### Finding the strain along [110] under uniaxial stress that gives Ba2ZrTiO6 (P4/mmm) a target mean nearest-neighbour distance

Which strain along [110] under uniaxial stress brings the mean nearest-neighbour distance of Ba2ZrTiO6 (P4/mmm) to 2.1647 Å, within 0.0005 Å? The answer is sought with PBEsol in VASP. Calculations are available only at the following settings: -1.6, -0.8, 0, +0.8 and +1.6 %.

Starting at −0.8 %, the run gives 2.1667 Å.

So far the result is too high. It is known that stretching a crystal usually moves its atoms apart. The search therefore continues with −1.6 % and obtains 2.1646 Å. With 2.1646 Å at −1.6 %, the target of 2.1647 Å is met. The search took two runs.